The search covers 11 crystals that contain ruthenium. Goal: a density of states near the Fermi level of 1.01 states/eV per atom, within 0.03 states/eV per atom. Each candidate is run separately with PBE in SIESTA. Each candidate comes with a known mean atomic mass, as follows:

| candidate | structure | mean atomic mass (u) |
|---|---|---|
| FeRuSi4 | P4/mmm | 44.88 |
| Sc2Cu3Ru3C2 | P-4m2 | 60.78 |
| Ni3PtRu4 | P4/mmm | 96.93 |
| NbRuN | P3m1 | 69.33 |
| Al2AgPtRu2 | P4mm | 93.18 |
| Ni2Ru2SiGe | P3m1 | 70.04 |
| Ti2Ru3W | Cmmm | 97.13 |
| Mn2Ru3 | Immm | 82.62 |
| NbRuO4 | I-4m2 | 43.00 |
| ZnRu3N | Pm-3m | 76.52 |
| CoNi2RuSi4 | Pm | 48.72 |

In earlier results on crystals that contain ruthenium, mean atomic masses and densities of states near the Fermi level mostly rise together: a higher mean atomic mass, a higher density of states near the Fermi level. That guides the choice.

Starting with Al2AgPtRu2 gives 0.47 states/eV per atom.

The last result is below the target, so the search moves to a higher mean atomic mass. Ti2Ru3W, with 97.13 u, gives 1.01 states/eV per atom.

With this result, the crystal sought is identified.